Among 14 crystals that contain indium, one is sought whose effective hole mass equals 2.7 mₑ to within 0.1 mₑ. Calculations with PW91 in SIESTA 5.4.2 are made for a single candidate at a time. The band gap of each candidate is known from earlier calculations and is listed below.

| candidate | band gap (eV) |
|---|---|
| Al2GaInO6 (Cm) | 2.240 |
| GaInP2 (R3m) | 0.484 |
| ScIn3O6 (Cm) | 1.377 |
| AlInAs2 (R3m) | 0.335 |
| AlInCu2O4 (P2/m) | 0.876 |
| Al2In2AsP3 (Cm) | 1.020 |
| Ga2InP3 (Cmc2_1) | 0.926 |
| GaInO3 (R3c) | 1.244 |
| ScInSi2O7 (C2) | 3.369 |
| Al2In3BN6 (P31m) | 0.804 |
| Al4In2As5P (Cm) | 1.109 |
| ScInO3 (C2/m) | 2.571 |
| Al2InAsP2 (P3m1) | 1.495 |
| ZnIn4CdSe8 (C2) | 0.800 |

The choice is guided by earlier results for crystals that contain indium, in which a larger band gap usually accompanies a larger effective hole mass.

The first candidate is AlInCu2O4, whose effective hole mass comes out at 1.2 mₑ. This is too low, so a crystal with a larger band gap comes next: Al2GaInO6, whose band gap is 2.240 eV. It gives 2.7 mₑ. With this the search is complete after two runs: this is the crystal required.